At which share of Sn replaced by Hf does the band gap of Si2GeSn3N8 (Pm) come to 1.208 eV, within 0.040 eV? I answered this with calculations using PBEsol in GPAW. Only 0, 33.3, 66.7 and 100 % can be used as settings.

A first run at 66.7 % results in 1.578 eV. Because the result is too high and a single point gives no direction, the next run was at 100 %. It yields 2.053 eV. A straight line through the last two runs reaches the target at about 41 %. The nearest available setting is 33.3 %, which gives 1.458 eV. A linear estimate from the last two points gives about 5 %, so I chose the nearest available setting, 0 %. This yields 1.204 eV. This falls within the tolerance, which ends the search after four runs.